From 10 crystals of the WC type, a crystal with a formation energy of -0.71 eV/atom, within 0.06 eV/atom, was sought. Each candidate was calculated individually with LDA in SIESTA. For each candidate, the mean nearest-neighbour distance was already available from earlier calculations and is listed here.

| candidate | mean nearest-neighbour distance (Å) |
|---|---|
| HfS | 2.5622 |
| IrRu | 2.6448 |
| SnSb | 3.3092 |
| WN | 2.1732 |
| AlN | 2.0598 |
| AlSb | 3.0818 |
| AgPt | 2.7403 |
| AuPt | 2.7705 |
| TaCu | 2.7202 |
| TaC | 2.2412 |

The choice was guided by earlier results for crystals of the WC type, in which a larger mean nearest-neighbour distance mostly went with a higher formation energy. Starting with AgPt, we obtained -0.03 eV/atom. As the last result was too high, the search moved to a smaller mean nearest-neighbour distance and took TaC (2.2412 Å), giving -0.31 eV/atom. The result was too high, so a crystal with a smaller mean nearest-neighbour distance was chosen next: AlN, with a mean nearest-neighbour distance of 2.0598 Å. It gave -1.13 eV/atom. A straight line through the last two results placed the target at a mean nearest-neighbour distance of about 2.1527 Å. Of the remaining candidates, WN came closest (2.1732 Å) and gave -0.73 eV/atom. This crystal met the requirement, and the search ended after four runs.